Calculations with PBEsol in ABINIT were used to establish at which biaxial strain in the (001) plane the band gap of KNaTa2O6 (Amm2) comes to 1.964 eV, with a tolerance of 0.010 eV. Of all conceivable settings, runs are possible only at 0, +1.5, +3 and +4.5 %.

The first run, at 0 %, gave 2.242 eV.

The first run was made at the extreme end of the available settings, and its result was too high. Only settings on one side therefore remain, and +3 % was taken next. It gave 2.052 eV.

Joining the last two results by a straight line puts the target at roughly +4.4 %. At +4.5 %, the nearest available setting, the result was 1.962 eV.

The required value of 1.964 eV is reproduced within the tolerance. No further settings were tried.